The strain along [010] under uniaxial stress is varied until the calculated uniaxial stress of MgSiO3 (C2/c) comes within 0.20 GPa of 2.21 GPa. All runs use PBEsol in VASP 6.6.1. Runs are restricted to the settings -2, -1, +1 and +2 %.

The search begins at -1 %, where the result is -1.21 GPa. At this stage the result was too low. It is known that more stretching needs more tensile stress. Accordingly, the search moved to +1 %, where the calculated value was 1.18 GPa. The straight line through the two most recent points crosses the target at about +1.9 %. A run at +2 %, the nearest available setting, gives 2.32 GPa. As this is within the tolerance of the target value, no further runs were made. The search required three runs.